At which share of Zn replaced by Mg does ZnTe (zinc blende) have an effective electron mass of 0.165 mₑ, within 0.005 mₑ? Calculations with RPBE in GPAW 26.7.0 provide the answer. We cannot choose the setting freely, because runs are possible only at 0, 25, 50, 75 and 100 %.

Our first run is at 50 %. It gives 0.134 mₑ. We are below the target, and with only one run the way forward is not clear. At 75 % the value is 0.167 mₑ. Since this lies within the tolerance, no further runs are needed. In total the search took two runs.